# Screening of crystals of space group P-4m2 for a chosen lattice parameter a

The question is which of 11 crystals of space group P-4m2 has a lattice parameter a of 4.30 Å, within 0.03 Å. The lattice parameter a is calculated with MS2 in VASP, one candidate at a time. The following table gives each candidate with its mean atomic mass, known beforehand.

| candidate | mean atomic mass (u) |
|---|---|
| Cd2SeS | 84 |
| InBP2 | 47 |
| GaAlSb2 | 85 |
| GaBAs2 | 58 |
| HgPbSe2 | 141 |
| GaAlP2 | 40 |
| Si3Sn | 51 |
| GaAlAs2 | 62 |
| CdHgS2 | 94 |
| LaNbO4 | 49 |
| ZnCdTe2 | 108 |

Earlier results cover crystals of space group P-4m2. Within this group, the lattice parameter a is mostly larger when the mean atomic mass is higher. This trend guides the next choice.

1. The search starts with GaBAs2. The calculated lattice parameter a is 3.64 Å.
2. The last result is too low. A crystal with a higher mean atomic mass is next. This is ZnCdTe2, with a mean atomic mass of 108 u. It gives 4.45 Å.
3. Linear estimate: mean atomic mass of about 99 u. Nearest remaining candidate: CdHgS2, at 94 u. Result: 4.18 Å.

After three runs, the search is closed without a result. By the guiding rule and the values obtained, the wanted crystal should have a mean atomic mass between 94 u and 108 u. No remaining candidate has a mean atomic mass in that range. The nearest value came from CdHgS2, at 4.18 Å.